Our aim is a crystal with an effective electron mass of 0.433 mₑ, within 0.020 mₑ, among 11 crystals that contain aluminium. We calculate candidates one after the other with optB88-vdW in CP2K 2026.2. These calculations start from structures that we relax beforehand with r2SCAN.

For each candidate, the band gap is already known from earlier calculations:

```
candidate   structure  band gap (eV)
YAlGa2N4          I-4           2.05
La2YAlO6       P4/mmm           1.80
La2ScAlO6      P4/mmm           2.87
AlGa4As5          R3m           0.54
Rb2KAlF6        Fm-3m           6.80
La2LuAlO6        C2/m           3.75
Al2GaIn3N6       P3m1           0.32
La2LuAlO6       P-6m2           3.36
AlGaIn4N6          Cm           0.65
AlGa5As4P2       Pmm2           0.96
Al5GaSb6           Cm           0.90
```

The search relies on earlier results for crystals that contain aluminium, in which a larger band gap mostly comes with a larger effective electron mass. We start with AlGaIn4N6, which gives 0.083 mₑ. The result is too low, so we move to a crystal with a larger band gap: La2LuAlO6 (P-6m2), with 3.36 eV. It gives 0.441 mₑ. This is the crystal in question, and the search ends after two runs.